Which of 13 crystals of space group Pm that contain tin has a volume per atom of 22.537 Å³, within 0.500 Å³? The volume per atom is calculated for one candidate at a time, with PBEsol in GPAW. The following table lists the candidates with their mean atomic mass, known beforehand.

| candidate | mean atomic mass (u) |
|---|---|
| Si10GeSn | 39 |
| Si3Sn3N8 | 39 |
| SiGe3Sn6 | 96 |
| Si4Ge2SnC | 49 |
| Si7Ge8Sn | 56 |
| ZrSiGeSnO8 | 37 |
| Cu5AgSn2 | 83 |
| Si2GeSnC4 | 37 |
| Ag2PdSn | 110 |
| Ge3SnSe4 | 82 |
| Ge2SnN4 | 46 |
| Si7GeSn4 | 62 |
| Sn2TeSeS2 | 85 |

Among crystals of space group Pm that contain tin, a higher mean atomic mass mostly goes with a larger volume per atom. This follows from earlier results and guides the search.

1. First, Si4Ge2SnC is calculated. The result is 19.305 Å³.
2. Since the value is too low, we move to a higher mean atomic mass. The candidate is Si7GeSn4 (62 u), which gives 24.537 Å³.
3. A straight line through the last two results puts the target at a mean atomic mass of about 57 u. Of the candidates left, Si7Ge8Sn comes nearest, with 56 u. It gives 22.227 Å³.

The result is close enough to the target of 22.537 Å³. This crystal is the answer, found after three runs.